The task is to find the share of S replaced by Se at which the volume per atom of PtS (rock salt) reaches 16.0 Å³, within 0.1 Å³. We answer this with PBEsol calculations in VASP. The available settings are 0, 25, 50, 75 and 100 %. Nothing in between can be computed.

Starting at 50 %, we obtain 16.6 Å³.

The value is above the target, but from a single run we cannot tell the direction. A second run at 25 % gives 16.0 Å³. The result lies within the tolerance, which completes the search.